## Selecting from crystals that contain magnesium by bulk modulus

We search 10 crystals that contain magnesium for one with a bulk modulus of 134.5 GPa to within 4.0 GPa, running PBEsol calculations in VASP 6.6.1 one candidate at a time.

The table below lists the formation energy for every candidate, taken from earlier calculations.

| candidate | structure | formation energy (eV/atom) |
|---|---|---|
| Mg5Zn2O7 | R-3m | −2.414 |
| Li2Mg2CO | R3m | −0.633 |
| MgZnCd2Te4 | P-4m2 | −0.485 |
| MgCdF4 | Cmmm | −2.828 |
| NaMgAs | P4/nmm | −0.624 |
| MgZnO2 | P-4m2 | −2.091 |
| LiMgPdSn | F-43m | −0.617 |
| MgS | zinc blende | −1.413 |
| Mg3Zn2Se5 | Immm | −0.906 |
| MgZn5Se6 | P3m1 | −0.747 |

Earlier results give us a hint for crystals that contain magnesium. Those whose formation energy is higher mostly have a bulk modulus that is lower, so we pick candidates with that in mind. Our first calculation is for Mg5Zn2O7, and it gives a bulk modulus of 167.8 GPa. With the result above the target, the next choice is MgS, which has a higher formation energy of −1.413 eV/atom. Its result is 58.5 GPa. From a straight line through the last two points, the target should sit at a formation energy of about −2.109 eV/atom. MgZnO2, at −2.091 eV/atom, is the closest one left and gives 132.6 GPa. This is close enough, so the search ends with this crystal after three runs.